We look among 10 crystals of space group P4/mmm for one whose mean nearest-neighbour distance is 2.866 Å, to within 0.010 Å. Each candidate is calculated separately with PBEsol in the unnamed plane-wave code.

Known beforehand, the mean atomic mass of the candidates:

| candidate | mean atomic mass (u) |
|---|---|
| LiIn | 61 |
| HfAlPd6 | 105 |
| La6MgIn | 122 |
| Y2ZnPt | 110 |
| LaNdS2 | 87 |
| In4CuAu | 120 |
| Al7Sn | 38 |
| TiAl5Ir | 54 |
| ZrZn4Sb2As2 | 83 |
| LiAg | 57 |

Among crystals of space group P4/mmm, a higher mean atomic mass has mostly gone with a larger mean nearest-neighbour distance in earlier results, so the search uses that. Starting with TiAl5Ir, we get a mean nearest-neighbour distance of 2.580 Å. The value falls short. A higher mean atomic mass should help, so LaNdS2, at 87 u. It gives 2.873 Å. So this is the crystal we were looking for.